## A target electron affinity among films that contain arsenic

Goal: among 9 films that contain arsenic, find one whose electron affinity is 3.67 eV within 0.04 eV. Method: PBE calculations in SIESTA 5.4.2, one candidate after another. All structures had first been relaxed with r2SCAN. The properties were then calculated with another method.

Earlier calculations give the band gap of each candidate, as listed below.

```json
[
  {"candidate": "AlIn2SbAs2(010)", "crystal structure": "Imm2", "film": "8.6 Å", "band gap (eV)": 0.82},
  {"candidate": "GaInBiAs(11-20)", "crystal structure": "R3m", "film": "13.2 Å", "band gap (eV)": 0.34},
  {"candidate": "In3AsP2(100)", "crystal structure": "Imm2", "film": "8.4 Å", "band gap (eV)": 1.30},
  {"candidate": "Al4GaSb4As(010)", "crystal structure": "Cm", "film": "4.3 Å", "band gap (eV)": 1.56},
  {"candidate": "AlGa2Sb2As(11-20)", "crystal structure": "P3m1", "film": "4.2 Å", "band gap (eV)": 1.50},
  {"candidate": "IrAs2(010)", "crystal structure": "P2_1/c", "film": "6.1 Å", "band gap (eV)": 0.50},
  {"candidate": "AlGaIn4As6(010)", "crystal structure": "Cm", "film": "18.9 Å", "band gap (eV)": 0.63},
  {"candidate": "AlAs(110)", "crystal structure": "zinc blende", "film": "6.0 Å", "band gap (eV)": 0.36},
  {"candidate": "Al2AsP(110)", "crystal structure": "Pmn2_1", "film": "13.6 Å", "band gap (eV)": 1.63}
]
```

To decide which candidate to try, we use what is known about films that contain arsenic. Earlier results show that those with a larger band gap mostly have a smaller electron affinity.

1. First, IrAs2(010) is calculated. The result is an electron affinity of 4.49 eV.
2. The result is above the target. The next choice is a crystal with a larger band gap: AlGa2Sb2As(11-20), at 1.50 eV. It gives 3.44 eV.
3. From the last two results, a straight line points to a band gap near 1.28 eV. In3AsP2(100) is nearest among those left, with 1.30 eV, and gives 3.69 eV.

No further crystals need to be checked, because this result is within the tolerance. This crystal is the one that was looked for.